The aim is to find the strain along [0001] under uniaxial stress at which MgZrBi2 (R-3m) has a Fermi velocity of 4.807 ×10⁵ m/s, within 0.008 ×10⁵ m/s. Each run is an LDA calculation in GPAW. Before these calculations, the structures had been relaxed with PBEsol. Only -1, -0.5, 0, +0.5 and +1 % are possible as settings for the runs.

At +0.5 %, the first value is 4.765 ×10⁵ m/s. Too low so far. To learn the direction, a second run is made at +1 %, giving 4.726 ×10⁵ m/s. A linear estimate from the last two runs points to about -0.04 %. The closest setting on offer is 0 %. It gives 4.809 ×10⁵ m/s. That lies within the tolerance around the target of 4.807 ×10⁵ m/s. The search stops here.